Using PBEsol in VASP, runs on Mg2Ga3InO8 (R-3m) are made at several values of biaxial strain in the (0001) plane until the in-plane stress comes to 4.9 GPa, within 0.5 GPa. Only the settings -1.6, -0.8, +0.8 and +1.6 % were available for the calculations.

The series began at +0.8 %, with a result of 2.5 GPa. The present result is too low, and because more stretching needs more tensile stress, the appropriate side of the range is clear. The next run, at +1.6 %, returned 5.0 GPa.

The target is reached at +1.6 %, with 5.0 GPa, after two runs. Exactly 4.9 GPa would correspond to approximately +1.568 %, by interpolation between the runs.